At which pressure does the net spin moment per atom of Nb2Co7 (C2/m) reach 0.54 μB, within 0.01 μB? To answer this I ran calculations with PBEsol in SIESTA 5.4.2. Please keep in mind that the runs are restricted to 0, 5, 10 and 15 GPa.

The calculation at 15 GPa, the first of the series, gave 0.40 μB. 5 GPa was tried next, because the first run, made at the end of the range of settings, gave a value that was too low and left candidates on one side only. It gave 0.54 μB. As this is within the tolerance, no further runs were needed. The search took two runs in total.